Target: a band gap of 6.3 eV, within 0.2 eV. Candidates: 11 crystals that contain silicon. I calculate them one by one with SCAN, in GPAW. Structural relaxation was done separately, with PBE. The mean atomic mass of each candidate is already known:

| candidate | mean atomic mass (u) |
|---|---|
| Si3Ge (R3m) | 39 |
| ZrHf2SiO8 (P-4m2) | 50 |
| SiO2 (P3_121) | 20 |
| SiO2 (rutile) | 20 |
| Si3GeC2 (I-4m2) | 30 |
| WSiC2 (P6_3mc) | 59 |
| Ni4Si3Ge (Pm) | 49 |
| VWSi2Ge2 (Cmmm) | 73 |
| SiC (P6_3mc) | 20 |
| HfSiO4 (F-43m) | 45 |
| Mn3FeSi4 (R3) | 42 |

For crystals that contain silicon, I know from earlier results that the band gap is mostly smaller when the mean atomic mass is higher. I pick candidates accordingly.

The first calculation, for ZrHf2SiO8, gives 2.3 eV. That is below the target. Next is SiO2 (P3_121), with a lower mean atomic mass of 20 u. Result: 6.3 eV. That is the crystal sought. I needed two runs to find it.